Which of these 11 crystals that contain zirconium reaches a Drude plasma energy of 3.440 eV, within 0.100 eV? We find out by running r2SCAN in the unnamed code on one candidate after another. Earlier calculations give us the Fermi velocity of every candidate, listed below.

```json
[
  {"candidate": "ZrTiC", "structure": "R3m", "mean Fermi velocity (×10⁵ m/s)": 3.2},
  {"candidate": "ZrNbSi2", "structure": "R-3m", "mean Fermi velocity (×10⁵ m/s)": 4.0},
  {"candidate": "ZrWSi", "structure": "P3m1", "mean Fermi velocity (×10⁵ m/s)": 4.1},
  {"candidate": "ZrTiN2", "structure": "P4/mmm", "mean Fermi velocity (×10⁵ m/s)": 7.4},
  {"candidate": "Zr3Sn", "structure": "I4/mmm", "mean Fermi velocity (×10⁵ m/s)": 3.5},
  {"candidate": "ZrNbC2", "structure": "P4/mmm", "mean Fermi velocity (×10⁵ m/s)": 7.1},
  {"candidate": "ZrGa3", "structure": "I4/mmm", "mean Fermi velocity (×10⁵ m/s)": 8.0},
  {"candidate": "Zr2CN", "structure": "P-3m1", "mean Fermi velocity (×10⁵ m/s)": 5.4},
  {"candidate": "ZrS", "structure": "NiAs type", "mean Fermi velocity (×10⁵ m/s)": 3.9},
  {"candidate": "ZrWC2", "structure": "P-6m2", "mean Fermi velocity (×10⁵ m/s)": 3.1},
  {"candidate": "ZrMoSi2", "structure": "R-3m", "mean Fermi velocity (×10⁵ m/s)": 3.7}
]
```

Among crystals that contain zirconium, a higher Fermi velocity mostly goes with a higher Drude plasma energy, according to earlier results. That helps us pick the next candidate. Starting with ZrWSi, we get 3.788 eV. Too high, so we move to a lower Fermi velocity and try ZrMoSi2 (3.7 ×10⁵ m/s), which gives 3.730 eV. The value is too high. Going to a lower Fermi velocity, the next candidate is ZrTiC at 3.2 ×10⁵ m/s, giving 3.638 eV. Above the target, so we choose ZrWC2, whose Fermi velocity of 3.1 ×10⁵ m/s is lower, and obtain 3.408 eV. This crystal meets the target, and we stop after four runs.